## Crystals that contain potassium screened for maximum zone-centre phonon frequency without LO shift

Which of 12 crystals that contain potassium has a maximum zone-centre phonon frequency without LO shift of 525.44 cm⁻¹ within 20.00 cm⁻¹? Candidates are calculated one after the other with PET-MAD-S 1.6 in UPET.

Values of mean nearest-neighbour distance for each candidate, from earlier calculations, are listed below.

| candidate | structure | mean nearest-neighbour distance (Å) |
|---|---|---|
| KF | rock salt | 2.660 |
| K4TaGaCl12 | R-3m | 2.542 |
| KBeN | Cmce | 2.044 |
| K2PbClF6 | Fm-3m | 2.387 |
| KAgBr2 | P-3m1 | 3.013 |
| KTe2Se6 | R-3m | 2.722 |
| K2CaZnF6 | P4/mmm | 2.224 |
| KNbO3 | R3m | 2.059 |
| K2Sn2CS | P3m1 | 2.668 |
| KGaIn2 | F-43m | 3.267 |
| K6NbPSe8 | R3 | 2.679 |
| KScO2 | R-3m | 2.290 |

Earlier results show that maximum zone-centre phonon frequencies without LO shift of crystals that contain potassium mostly fall as their mean nearest-neighbour distances rise. The choice of candidates follows this.

The search starts with K2PbClF6, which gives 495.97 cm⁻¹. Below target. Next is KScO2, with a smaller mean nearest-neighbour distance (2.290 Å). Result: 516.96 cm⁻¹. The crystal therefore matches the target, and no further candidates are needed.